Goal for Al4C3 (R-3m): find the biaxial strain in the (0001) plane that gives a density of 3.004 g/cm³, to within 0.010 g/cm³. Runs are done in UPET 0.3.1 at the PET-OMat-S+D3(BJ) level. Calculations are limited to -1.5, 0, +1.5 and +3 %.

Starting at -1.5 %, the calculation gives 3.085 g/cm³. So far the value is too high. Known from physics: stretching a crystal usually lowers its density. Next run uses +1.5 % and gives 2.928 g/cm³. The last two runs, joined by a straight line, put the target near 0.0 %. Next is 0 %, the nearest available, with 3.005 g/cm³. That is within the tolerance of the target, so the search stops here.